We look for the pressure that brings the band gap of H2C7S6 (P-1) to 2.3 eV. A deviation of 0.1 eV is allowed. The method is DD-r2SCANH, in VASP. The structures come from an earlier relaxation with HSE06+D3. The available settings are 0, 2, 4 and 6 GPa, and no others.

Start at 0 GPa. The result is 3.0 eV. Run one used an end setting and came out too high. That leaves settings on one side only. Next is 4 GPa, which gives 2.0 eV. The last two runs give a straight line. It reaches the target at about 2.8 GPa. We run at 2 GPa, the nearest setting, and get 2.3 eV. That is close enough. The search took three runs.